## Locating the biaxial strain in the (001) plane at which GeO2 (P4_12_12) reached the desired density

The search concerned GeO2 (P4_12_12): at which biaxial strain in the (001) plane would its density be 3.75 g/cm³, within 0.01 g/cm³? It was carried out with PBE in GPAW 26.7.0. Calculations could be performed at -1, 0, +1 and +2 %, and at these settings alone.

Starting at 0 %, the calculation gave 3.69 g/cm³. So far the result had been too low. It is known that stretching a crystal usually lowers its density. The search therefore moved to -1 %, and this gave 3.74 g/cm³. It fell within the tolerance, so the search stopped at this point.